The question is at what pressure the lattice parameter c of Mn2Ga5 (P4/mbm) equals 2.61 Å, give or take 0.01 Å. Each run is a PET-OMat-S calculation in UPET. Keep in mind that runs are restricted to 0, 3, 6 and 12 GPa.

We start at 0 GPa and get 2.69 Å. So far the result is too high. We know that pressure usually shortens the lattice parameters. That points to 6 GPa, which gives 2.64 Å. The linear estimate from the last two runs is about 9.6 GPa. The closest available setting is 12 GPa, and it gives 2.61 Å. Good enough. The search is finished.